# Adjusting shear strain between [001] and [110] to reach a target mean nearest-neighbour distance in MgTe (zinc blende)

Using PBEsol in Quantum ESPRESSO, runs on MgTe (zinc blende) are made at several values of shear strain between [001] and [110] until the mean nearest-neighbour distance comes to 2.7814 Å, within 0.0009 Å. The accessible settings are limited to 0, +2.25, +4.5 and +6.75 %, and the answer is therefore confined to these values.

Starting at 0 %, the calculation yielded 2.7881 Å. Because the first run was made at the extreme setting and its result was too high, the search can proceed in one direction only. The run at +2.25 % followed and gave 2.7817 Å. The target is thus met within the tolerance, and the search concludes.